Finding the pressure that gives Sc2GeTe2Se2 (I-4m2) a target lattice parameter c

We determine the pressure at which Sc2GeTe2Se2 (I-4m2) has a lattice parameter c of 11.170 Å. The tolerance is 0.010 Å. Calculations use PBEsol as implemented in GPAW. Calculations are available only at 0, 1, 2, 3 and 4 GPa.

The first run, at 0 GPa, gives 11.411 Å. The current result is too high. It is known that pressure usually shortens the lattice parameters. This points to 1 GPa, which yields 11.344 Å. A straight line through the last two runs reaches the target near 3.6 GPa. The nearest available setting is 4 GPa. It gives 11.167 Å. With this result inside the tolerance, the search stops.

The following table records each run in the sequence in which it was carried out.

| pressure (GPa) | c (Å) |
|---|---|
| 0 | 11.411 |
| 1 | 11.344 |
| 4 | 11.167 |